## Which of the films with (010) faces that contain silicon has the wanted electron affinity

The question is which of 10 films with (010) faces that contain silicon has an electron affinity of 2.00 eV, within 0.10 eV. We calculate the electron affinity one candidate at a time, with PBE in SIESTA 5.4.2. For the structures themselves we relied on a previous relaxation with PBEsol.

From earlier calculations we already know the band gap of every candidate. They are collected here.

```json
[
  {"candidate": "Al2SiGeO7(010)", "crystal structure": "Cm", "film": "7.9 Å", "band gap (eV)": 2.80},
  {"candidate": "Si2Ge3Sn(010)", "crystal structure": "Imm2", "film": "12.1 Å, H-capped", "band gap (eV)": 0.72},
  {"candidate": "CaMgSi(010)", "crystal structure": "Pnma", "film": "8.8 Å", "band gap (eV)": 0.35},
  {"candidate": "Ga2SiGeO7(010)", "crystal structure": "Cm", "film": "4.1 Å", "band gap (eV)": 1.80},
  {"candidate": "Si2P2S(010)", "crystal structure": "Cmc2_1", "film": "6.3 Å", "band gap (eV)": 0.87},
  {"candidate": "SiGe(010)", "crystal structure": "Imm2", "film": "12.9 Å, H-capped", "band gap (eV)": 0.54},
  {"candidate": "Si2GeC(010)", "crystal structure": "Cm", "film": "3.5 Å", "band gap (eV)": 0.89},
  {"candidate": "SnSiO4(010)", "crystal structure": "Cmmm", "film": "6.4 Å", "band gap (eV)": 1.65},
  {"candidate": "SrCaSi(010)", "crystal structure": "Pnma", "film": "7.3 Å", "band gap (eV)": 0.18},
  {"candidate": "SiGeO4(010)", "crystal structure": "Cmmm", "film": "12.3 Å", "band gap (eV)": 2.27}
]
```

For films with (010) faces that contain silicon, earlier results suggest that where the band gap is larger, the electron affinity is mostly larger as well. That points us toward the next candidate.

The first candidate is SnSiO4(010), and its electron affinity comes out as 5.83 eV. Since the value is too high, we pick a candidate with a smaller band gap. That is SrCaSi(010), at 0.18 eV, which yields 1.96 eV. With this crystal the target of 2.00 eV is met, and the search ends after two runs.